Among 13 crystals that contain bismuth, a crystal with a formation energy of −1.7747 eV/atom (tolerance 0.0800 eV/atom) was sought. Each candidate was calculated in turn with r2SCAN in VASP 6.6.1. Values of mean nearest-neighbour distance for all candidates, taken from previous calculations, were as follows.

| candidate | structure | mean nearest-neighbour distance (Å) |
|---|---|---|
| CaZnBiF | P4/nmm | 2.598 |
| GaPbBiTe4 | I-4m2 | 2.913 |
| BiOF | P4/nmm | 2.435 |
| Zr2AlRh4Bi | R-3m | 2.644 |
| AgBiTe2 | P4/mmm | 3.102 |
| SrLaBi | Imm2 | 3.407 |
| Pd4Bi4TeSe3 | R3 | 2.704 |
| AuSn2Bi2 | C222 | 2.953 |
| KHfTiBiO6 | F-43m | 2.132 |
| CaHgBiF | P4/nmm | 2.735 |
| K3TaBi2O9 | P4/mmm | 2.208 |
| Bi4Se4ICl3 | Pm | 2.827 |
| Al2GaBi2P | Imm2 | 2.502 |

Among crystals that contain bismuth, earlier data showed mean nearest-neighbour distance and formation energy mostly rising together: a larger mean nearest-neighbour distance usually meant a higher formation energy. Candidates were picked accordingly.

1. The initial candidate, KHfTiBiO6, yielded a formation energy of −2.7081 eV/atom.
2. Too low. The next candidate, Al2GaBi2P, had a larger mean nearest-neighbour distance (2.502 Å) and gave −0.1501 eV/atom.
3. By linear estimate, the target corresponded to a mean nearest-neighbour distance of about 2.267 Å. K3TaBi2O9 was the closest remaining match at 2.208 Å and gave −1.7977 eV/atom.

This crystal satisfied the criterion, and the search was closed.